Which thickness of a film with (11-20) faces brings the electron affinity of MgZnSe2 (P3m1) to 3.61 eV, within 0.02 eV? The answer is sought with revPBE+D3 in GPAW. The structures used here had first been relaxed with PBE. Calculations are available only at the following settings: 4.1, 6.2, 8.3 and 10.4 Å.

At 8.3 Å, the result is 3.56 eV. The value is below the target, but the direction is not yet known, so we try 4.1 Å. This gives 3.01 eV.

The last step went the wrong way, so 10.4 Å, on the other side, comes next. It gives 3.61 eV. This lies within the tolerance of the target, so the search ends after three runs.